The question is which biaxial strain in the (0001) plane brings the density of NaInSe2 (R-3m) to 5.18 g/cm³, within 0.01 g/cm³. Calculations with SevenNet-l3i5 in SevenNet answer it. The available settings are -3.6, -2.4, -1.2 and 0 %. No others can be run.

The first run, at 0 %, gives 4.95 g/cm³. So far the result is too low. Since stretching a crystal usually lowers its density, the next setting is -2.4 %. It gave 5.10 g/cm³. A straight line through the last two runs reaches the target near -3.7 %. The nearest available setting is -3.6 %. It gives 5.18 g/cm³. This meets the target of 5.18 g/cm³ within the tolerance. The search stops after three runs.